We want the mean nearest-neighbour distance of PbTiO3 (P4mm) to come to 1.992 Å, within 0.001 Å, by changing the biaxial strain in the (001) plane. Calculations with PET-MAD-S 1.6 in UPET show when it does. Keep in mind that runs can be done at -1.6, -0.8, 0, +0.8 and +1.6 % and nowhere in between.

At 0 %, the first result is 1.985 Å. Because stretching a crystal usually moves its atoms apart, a value that is too low points to +0.8 %. That run gives 1.992 Å. That is close enough to 1.992 Å, so we stop.